## Finding the thickness of a film with (111) faces at which NiCu2 (fluorite) reaches a set work function

This search looks for the thickness of a film with (111) faces at which the work function of NiCu2 (fluorite) equals 4.987 eV within 0.004 eV. Each run is a PBE calculation in Quantum ESPRESSO 7.5. The available settings are 9.5, 12.7, 15.9 and 19 Å. I cannot run the calculation at any other value.

The first run, at 15.9 Å, gives 5.009 eV. This is too high. To learn which way to move, I run a second point at 9.5 Å, which gives 5.073 eV.

Since the result moved away from the target, I go the other way, to 19 Å, and get 4.989 eV. This result is close enough to the target of 4.987 eV, and I end the search after three runs.